# Finding the pressure at which BaF2 (fluorite) reaches a given band gap

The question is at which pressure the band gap of BaF2 (fluorite) reaches 6.716 eV, within 0.020 eV. I answered it with PBE+D3(BJ) calculations in GPAW 26.7.0. The setup allows runs at 0, 2, 4, 6 and 8 GPa and at no other settings.

Starting at 4 GPa gives 6.984 eV.

The value is too high. With only one run the direction is unknown, so I tried 0 GPa, which gives 6.716 eV.

The result is within the tolerance. The search is finished after two runs.